Finding the biaxial strain in the (110) plane at which TiCo3 (Cu3Au type) reaches a target density of states near the Fermi level

Here the biaxial strain in the (110) plane is varied until the density of states near the Fermi level of TiCo3 (Cu3Au type) comes to 1.398 states/eV per atom, allowing 0.006 states/eV per atom either way. Each run is an LDA+SOC calculation in VASP 6.6.1. All structures used here come from an earlier relaxation with PBEsol. Only the following settings can be run: -3, -1.5, 0, +1.5 and +3 %.

Starting at 0 %, the calculation gives 1.449 states/eV per atom. Too high so far. To see which way the value moves, a second run at -3 % is needed, and it gives 1.378 states/eV per atom.

Drawing a straight line through the last two points puts the target near -2.2 %. I used -1.5 %, the closest available setting, and got 1.394 states/eV per atom. At -1.5 % the result, 1.394 states/eV per atom, is close enough to 1.398 states/eV per atom, so the search ends after three runs.